For HfPbSO2 (P4/mmm), the pressure is varied until the calculated mean nearest-neighbour distance equals 2.3142 Å within 0.0030 Å. All runs use PET-MAD-S 1.6 in UPET 0.3.1. Only the following settings can be evaluated: 0, 3, 6, 9 and 12 GPa.

An initial run is made at 0 GPa and gives 2.3314 Å.
At this stage the result is too high. It is known that pressure usually brings the atoms closer together. The search therefore moves to 3 GPa, where the value is 2.3144 Å.
This is within the tolerance of the target, and the search ends.